Question: at which share of Cu replaced by Au does the volume per atom of ScCuSi (P-62m) reach 16.28 Å³, within 0.09 Å³? The answer is obtained from PBEsol calculations in VASP 6.6.1. Calculations are available only at 0, 33.3, 66.7 and 100 %.

The search begins at 33.3 % with a result of 15.72 Å³. Too low, and with a single point the direction is undetermined. A second run at 0 % yields 15.12 Å³.

The straight line through the previous two results meets the target at roughly 64 %, so the next run is at 66.7 %, the closest setting available. It gives 16.33 Å³. This satisfies the tolerance for the target value 16.28 Å³, and the search ends after three runs.

Below, each run described above appears in the order it was made.

```
share replaced (%)	volume per atom (Å³)
33.3	15.72
0	15.12
66.7	16.33
```